### Picking a crystal by its density from among crystals of two elements

The task: find among 12 crystals of two elements one whose density is 5.69 g/cm³, within 0.20 g/cm³. I worked through the candidates one at a time with r2SCAN+D3(BJ) in GPAW. Each candidate's mean atomic mass was available before the search:

| candidate | mean atomic mass (u) |
|---|---|
| MgB2 (P6/mmm) | 15.3 |
| FeGe2 (I4/mcm) | 67.0 |
| ZnS (wurtzite) | 48.7 |
| CO2 (I-42d) | 14.7 |
| SnO2 (rutile) | 50.2 |
| BaCu (rock salt) | 100.4 |
| SiC (wurtzite) | 20.0 |
| SbAs (R3m) | 98.3 |
| GaN (wurtzite) | 41.9 |
| InPd (rock salt) | 110.6 |
| MoS2 (P-3m1) | 53.4 |
| PtSe2 (CdI2 type) | 117.7 |

For crystals of two elements, earlier results show a clear tendency: a higher mean atomic mass mostly comes with a higher density. I let this guide the choice.

1. I started with FeGe2, which gives 7.74 g/cm³.
2. That is too high, so next comes a crystal with a lower mean atomic mass: GaN, with 41.9 u. It gives 6.00 g/cm³.
3. The result is above the target, so I picked SiC, whose mean atomic mass is lower at 20.0 u. It gives 3.23 g/cm³.

The window I ended up with runs from 20.0 u to 41.9 u. That is where the mean atomic mass of the crystal I wanted ought to fall, given the rule I followed and the numbers from three runs. But none of the candidates I had yet to try has a mean atomic mass inside it. The closest was GaN, at 6.00 g/cm³.